Which of 10 crystals of space group I-4m2 had a longitudinal speed of sound of 6.3 km/s, within 0.1 km/s? The longitudinal speed of sound was calculated for one candidate at a time with MACE-MPA-0 in MACE 0.3.16.

Below are the candidates together with their mean nearest-neighbour distance, as found in earlier calculations.

```
candidate  mean nearest-neighbour distance (Å)
ScTaO4                                    2.01
Mg3Hg2Se5                                 2.63
YTaGe2O8                                  1.84
ThHfSi2O8                                 1.75
LuTaSi2O8                                 1.73
Hf2TiNbO8                                 2.16
ZrHfGe2O8                                 1.83
GaIn4Sb5                                  2.81
GaIn2As2P                                 2.55
LuCoCuP2                                  2.41
```

Previous calculations on crystals of space group I-4m2 had shown a tendency for the longitudinal speed of sound to be lower when the mean nearest-neighbour distance was larger. That tendency guided which candidate came next.

The search began with GaIn2As2P, which gave 4.4 km/s. Since the value was below the target, ScTaO4 was tried next, with a smaller mean nearest-neighbour distance of 2.01 Å. The result was 6.3 km/s. That was close enough to 6.3 km/s, so this crystal was the one the search had been looking for. It took two runs.